Screening crystals that contain sulfur for a target effective hole mass

One at a time, candidates from 8 crystals that contain sulfur are calculated with PBE in VASP, until one shows an effective hole mass of 0.395 mₑ within 0.020 mₑ.

The candidates and their band gap, as found in earlier calculations, are as follows.

```
candidate     structure  band gap (eV)
Zn3Cd3Se2S4        P3m1           0.68
ZrSeS        I2_12_12_1           1.75
Mg3Hg3SeS5           Cm           0.66
Sc2ZrS2N2         P-6m2           0.61
ZnBeS2            P-4m2           3.18
SrMgSO              R3m           2.27
InAgS2            I-42d           0.34
Mg2Zn3Se2S3         R3m           1.52
```

Earlier results for crystals that contain sulfur show that those with a larger band gap mostly have a larger effective hole mass. This guides the choice of the next candidate.

First, SrMgSO is calculated. Its effective hole mass is 0.638 mₑ. To bring the value down, a crystal with a smaller band gap is chosen: Mg2Zn3Se2S3, at 1.52 eV. It gives 0.433 mₑ. Too high, so Mg3Hg3SeS5 is tried next, with a smaller band gap of 0.66 eV. Its result is 0.266 mₑ. The value falls short of the target. Next is Zn3Cd3Se2S4, which has a larger band gap (0.68 eV), and it gives 0.396 mₑ. Since the value is within the tolerance, this crystal is the answer, and no further crystals need to be checked.